Searching crystals of space group Pm for a target formation energy

The question is which of 11 crystals of space group Pm has a formation energy of -1.27 eV/atom, within 0.04 eV/atom. The formation energy is calculated with AM05 in SIESTA 5.4.2, one candidate at a time. The mean atomic mass is already known for each candidate. It is listed below.

| candidate | mean atomic mass (u) |
|---|---|
| SiGePb2O8 | 53.6 |
| Zr3NiSi4 | 55.6 |
| Hf3SiGe2N8 | 58.6 |
| SiGe5Sn2 | 78.6 |
| Na2PNO6 | 18.7 |
| ZnBe3SeO3 | 27.4 |
| Ta2W3C2N3 | 97.9 |
| Rb2S3N2O3 | 34.3 |
| Ni2Pt2Si3Ge | 83.1 |
| Ni3PtSi2Ge2 | 71.6 |
| TiNb5W2C4 | 77.3 |

Among crystals of space group Pm, a higher mean atomic mass usually goes with a higher formation energy. The search uses this to pick the next candidate. First, Ni2Pt2Si3Ge is calculated. It gives -0.58 eV/atom. This lies above the target. Next is SiGePb2O8, whose mean atomic mass is lower, at 53.6 u. Its result is -1.27 eV/atom. This crystal reaches -1.27 eV/atom within the tolerance. The search stops here.